For Zn2TeS (P3m1), the biaxial strain in the (11-20) plane giving a density of 5.316 g/cm³, with a tolerance of 0.007 g/cm³, was searched for. The calculations were carried out at the LDA level using CP2K. Only the settings -2.25, -1.5, -0.75 and 0 % can be used for the runs.

The search was started at 0 %. The result was 5.266 g/cm³. A value that is too low has been obtained up to this point. Since stretching a crystal usually lowers its density, the setting -1.5 % is selected next, and the result is 5.358 g/cm³. A linear estimate from the two most recent runs gives about -0.82 %. Since -0.75 % is the nearest available setting, it was used. The result was 5.313 g/cm³. The tolerance is met, and the search is concluded with three runs in total.